At what strain along [0001] under uniaxial stress does the effective hole mass of Mg4SiSnO8 (P3m1) reach 3.44 mₑ, to within 0.01 mₑ? We answer this with calculations using PBEsol in VASP. The choice is restricted to 0, +0.5, +1 and +1.5 %, since these are the only settings at which a run can be made.

Starting at 0 %, we find 3.34 mₑ.

An extreme setting was used first, and it produced a value below what we want. The search can only go one way from there. The next run, with +1 %, gives 3.50 mₑ.

A straight line through the last two runs reaches the target at about +0.62 %. The nearest setting available is +0.5 %, which gives 3.44 mₑ.

This result lies within the tolerance, which completes the search.